Matching a wanted band gap among crystals of space group P-43m

Candidate by candidate, LDA calculations in CP2K test 13 crystals of space group P-43m for a band gap within 0.100 eV of 3.303 eV. Earlier calculations already give the formation energy of each candidate, listed below.

\begin{tabular}{lr}
\hline
candidate & formation energy (eV/atom) \\
\hline
Hg4TeS3 & -0.220 \\
GaAl3N4 & -1.526 \\
Al3GaSb4 & -0.183 \\
Si5Sn3 & 0.133 \\
SiGe7 & 0.005 \\
In4SbAs3 & -0.168 \\
GaIn3Sb4 & -0.110 \\
Al4AsP3 & -0.599 \\
Al3BN4 & -1.523 \\
Ga3InP4 & -0.355 \\
Hg4Te3S & -0.156 \\
B4PN3 & -0.865 \\
Mg3ZnS4 & -1.293 \\
\hline
\end{tabular}

In earlier results for crystals of space group P-43m, candidates whose formation energy is higher mostly have a band gap that is smaller. This guides which one the search tries. The first candidate is SiGe7, and its band gap comes out at 0.352 eV. To raise the value, we try Mg3ZnS4, with a formation energy of -1.293 eV/atom, which is lower. It returns 2.723 eV. Since the value lies below the target, we choose GaAl3N4 for its lower formation energy, -1.526 eV/atom. Its result is 3.408 eV. On a straight line, the target sits at a formation energy around -1.490 eV/atom. We pick Al3BN4, whose formation energy of -1.523 eV/atom comes closest, and obtain 3.299 eV. That matches the target of 3.303 eV, and the search ends after four runs.